The goal is to find the pressure at which the minimum direct gap for TaSbO5 (I4mm) comes to 2.03 eV, within 0.01 eV. I ran PBE calculations in GPAW at several settings. We can only run at 0, 1.5, 3 and 4.5 GPa, which means the closest match among those is the best we can report.

Starting at 0 GPa, the result is 1.97 eV.

That first value was too low, and because it came from the setting at the edge of the range, there's just one direction left to try. 1.5 GPa came next and gave 2.03 eV.

Good enough, as it's inside the tolerance, and the search ends there.